Question: which of 9 point defects in crystals that contain sulfur has a change in volume per atom of 6.62 %, within 0.20 %? Change in volume per atom was calculated one candidate at a time with r2SCAN+rVV10+SOC in the unnamed plane-wave code.

The distance to the site's neighbours of each candidate is known from earlier calculations:

```
candidate   crystal structure                      defect  mean distance to neighbours (Å)
Sn3Pb3Se5S               P3m1  In-doped, cell of 48 atoms                             2.99
RbLaS2                   R-3m   Y-doped, cell of 28 atoms                             2.80
PtS2                CdI2 type                    8.33% Sb                             2.61
Bi3Te2S                 P-3m1  Pb-doped, cell of 36 atoms                             3.19
Pb2SeS                 P4/mmm                       25% I                             3.22
InS                      Pnnm  Sb-doped, cell of 32 atoms                             2.80
AlAgS2                   P3m1  Pb-doped, cell of 36 atoms                             2.94
PbS                 rock salt  Sc-doped, cell of 54 atoms                             2.66
Hg4TeS3                 P-43m  Bi-doped, cell of 32 atoms                             2.77
```

Among point defects in crystals that contain sulfur, a larger distance to the site's neighbours has mostly gone with a larger change in volume per atom in earlier results, so the search uses that.

1. The first run, for Sc-doped PbS, gives -1.04 %.
2. The result is too low. Pb2SeS with 25% I, whose distance to the site's neighbours is 3.22 Å and so larger, gives 6.65 %.

This crystal meets the target within the tolerance. Total: two runs.